**Crystals of space group F-43m that contain sulfur: screening by shear modulus**

This section searches 10 crystals of space group F-43m that contain sulfur for one whose shear modulus is 13 GPa, within 1 GPa. Each candidate is calculated separately with PET-OMAD-S in UPET 0.3.1. For each candidate, the volume per atom has been determined in earlier calculations:

```
candidate,volume per atom (Å³)
MgIn4CdS8,22.540
MgAl4CdS8,18.962
ZnIn4HgS8,22.077
MoTeS,21.805
ReTeS,21.092
HfTeS,26.613
WTeS,21.801
MgSc4ZnS8,20.616
Cd8Te6SeS,32.169
GaIn4CuS8,20.865
```

Among crystals of space group F-43m that contain sulfur, earlier calculations indicate that those with a larger volume per atom generally have a lower shear modulus, and the selection was made on this basis. Starting with ZnIn4HgS8, the calculated value is 22 GPa. The value exceeds the target. The next candidate therefore has a larger volume per atom: MgIn4CdS8, at 22.540 Å³, which gives 22 GPa. Since the result is too high, HfTeS is chosen next for its larger volume per atom of 26.613 Å³. Its calculated value is 16 GPa. The result lies above the target, so Cd8Te6SeS, whose volume per atom is larger at 32.169 Å³, is calculated next. It yields 13 GPa. Its value lies within the tolerance, and it is thus the crystal sought.